### Debye temperature across crystals of space group Cmcm: finding a match to the target

The question is which of 11 crystals of space group Cmcm has a Debye temperature of 278 K, within 20 K. The Debye temperature is calculated for one candidate at a time with PET-MAD-S 1.6 in UPET.

The mean atomic mass is already known for every candidate and is listed below.

```
candidate  mean atomic mass (u)
TlGeI3                   131.54
Hf3AlC                   114.89
Cs2LiBi                  120.44
CsLaZnTe3                120.00
NaBCl4                    29.27
Nb2MoN3                   53.96
CsLi2Cl3                  42.19
NaMgF3                    20.86
YRe2GeC                  109.19
CsPbI3                   144.16
InPbI3                   140.54
```

Earlier results for crystals of space group Cmcm show that those with a higher mean atomic mass mostly have a lower Debye temperature, which helps guide the choice of the next candidate.

The first candidate is Nb2MoN3, and its Debye temperature comes out at 656 K. That is too high, so the next candidate should have a mean atomic mass that is higher: CsPbI3, with 144.16 u. It gives 108 K. Drawing a straight line through the two most recent results suggests a mean atomic mass near 116.18 u, so the next candidate is Hf3AlC, with 114.89 u, which yields 359 K. The last two results, joined by a straight line, suggest a mean atomic mass of about 124.34 u. That makes Cs2LiBi the next choice, with 120.44 u, and it returns 109 K. The result is too low, so a crystal whose mean atomic mass is lower comes next. That is CsLaZnTe3 (120.00 u), which gives 124 K. Unfortunately this one ends without a hit. Every result so far, read together with the rule that steered the search, points to a mean atomic mass between 114.89 u and 120.00 u, and none of the candidates we haven't tried yet lies in that range. For the record, Hf3AlC came closest to 278 K with 359 K.